For 11 films with (11-20) faces, the question is which one has a surface energy of 0.533 J/m², give or take 0.090 J/m². The surface energy of each candidate is calculated in turn with PET-OMAD-S in UPET. From earlier calculations, the candidates have the following values of the mean nearest-neighbour distance.

\begin{tabular}{lrrr}
\hline
candidate & crystal structure & film & mean nearest-neighbour distance (Å) \\
\hline
Al3CuPt(11-20) & P3m1 & 6.4 Å & 2.49 \\
TiNb4AlC2(11-20) & P-6m2 & 4.6 Å & 2.25 \\
HgCdSe2(11-20) & P3m1 & 4.3 Å & 2.56 \\
WSiC2(11-20) & P3m1 & 4.6 Å & 1.87 \\
TaNbC(11-20) & P3m1 & 7.8 Å & 2.11 \\
CdSnP2(11-20) & P3m1 & 4.2 Å & 2.45 \\
TiSi3C4(11-20) & P3m1 & 7.8 Å & 1.85 \\
In2PN(11-20) & P3m1 & 5.8 Å & 2.21 \\
CuBi(11-20) & NiAs type & 6.5 Å & 2.63 \\
BaSi2(11-20) & CdI2 type & 8.2 Å & 2.73 \\
TaPbSe2(11-20) & P-6m2 & 3.5 Å & 2.63 \\
\hline
\end{tabular}

Within films with (11-20) faces, earlier results point to a lower surface energy for those with a larger mean nearest-neighbour distance, in most cases. This serves as a guide in the search. Starting with TiNb4AlC2(11-20), the calculation gives 2.634 J/m². The result exceeds the target. Moving to a larger mean nearest-neighbour distance, the next candidate is CuBi(11-20) (2.63 Å), which gives 0.719 J/m². With the result too high, BaSi2(11-20) follows, having a larger mean nearest-neighbour distance of 2.73 Å. It gives 0.539 J/m². With this result, the search has found its crystal.